### Which pressure brings the lattice parameter a of Co2NiRuSi8 (C2/m) to a set value

For Co2NiRuSi8 (C2/m), the lattice parameter a is to be brought to 12.65 Å, within 0.01 Å, by choosing the pressure. Calculations with PBE in VASP at different settings settle the question. Calculations are available only at 0, 3, 6, 9 and 12 GPa, so the answer has to be chosen from among these settings.

Starting at 0 GPa, the result is 12.86 Å. The result up to now is too high. It is known that pressure usually shortens the lattice parameters, so the setting should be changed in that sense, and we therefore try 3 GPa, obtaining 12.78 Å. A straight line through the last two runs reaches the target at about 7.9 GPa. The nearest available setting is 9 GPa, which gives 12.65 Å. With this result inside the tolerance, the search is finished.